Shear modulus as a criterion for choosing among crystals of space group P4/mmm

This entry searches 12 crystals of space group P4/mmm for a shear modulus of 36.65 GPa, allowing a deviation of 3.00 GPa. Each candidate is calculated separately with PET-OMAD-S in UPET 0.3.1. The volume per atom of each candidate, known from earlier calculations, is listed in the table below.

| candidate | volume per atom (Å³) |
|---|---|
| CuPt | 13.235 |
| HfAlPd2 | 15.700 |
| Sn2AsP | 22.140 |
| Hf2SiC | 15.455 |
| MgZnAg6 | 16.386 |
| NiCu | 10.758 |
| LuBi2BrO4 | 16.887 |
| Hg2Pt | 21.694 |
| La6MgAl | 30.477 |
| PbBi | 30.206 |
| TaAu | 16.868 |
| Zn2SeS | 17.086 |

For crystals of space group P4/mmm, previous results indicate that the shear modulus is mostly lower where the volume per atom is larger. The choice of the next candidate is based on this trend. The first calculation concerns Hf2SiC, and the result is 82.15 GPa. Being too high, this result points to a crystal with a larger volume per atom. The choice falls on La6MgAl (30.477 Å³), which yields 13.10 GPa. A smaller volume per atom is called for, as the last value was too low. For Sn2AsP, with a volume per atom of 22.140 Å³, the calculation gives 36.32 GPa. This crystal therefore meets the requirement, and the search ends.